It is asked at which shear strain between [1-100] and [11-20] the mean nearest-neighbour distance of In2O3 (R-3c) reaches 2.1129 Å, within 0.0009 Å. The question is answered by calculations with PET-MAD-S 1.6 in UPET 0.3.1. The settings open to calculation are restricted to 0, +2.25, +4.5 and +6.75 %.

The search is begun at 0 %, where 2.1293 Å is obtained. The first run was made at the outermost setting available, and the value it gave lies above the target. Only settings on one side therefore remain, and the next run is made at +4.5 %, which gives 2.1178 Å.

A straight line drawn through the last two points meets the target at about +6.4 %. The next run is carried out at the nearest available setting, +6.75 %, with the result 2.1123 Å. This is within the tolerance, and the search ends.